Which of 11 sheets that contain selenium has an electron affinity of 4.234 eV, within 0.070 eV? The electron affinity is calculated with PBE+D3(BJ) in CP2K, one candidate at a time.

Earlier calculations give the band gap of each candidate, as listed in the table below.

| candidate | form | band gap (eV) |
|---|---|---|
| Sn3Se4S2 | single layer | 0.79 |
| GaSe | 4 layers | 1.10 |
| SnSe2 | 4 layers | 0.45 |
| PbAsSe | single layer | 0.88 |
| Ga4TeSe2S | 2 layers | 1.34 |
| GaInTeSe | 2 layers | 0.88 |
| GeSnSe4 | single layer | 0.26 |
| Sb2TeSe2 | 2 layers | 0.38 |
| Bi2Te2Se | 2 layers | 0.52 |
| GeSn2Se6 | single layer | 0.35 |
| Ga8Se7S | single layer | 2.04 |

Earlier results for sheets that contain selenium show that those with a larger band gap mostly have a smaller electron affinity. This guides the choice.

Our first choice is GaSe, and its electron affinity is 4.021 eV. Since the value is too low, we choose GaInTeSe, whose band gap is smaller, at 0.88 eV. Its result is 4.251 eV. This is the crystal we were looking for, so the search ends here.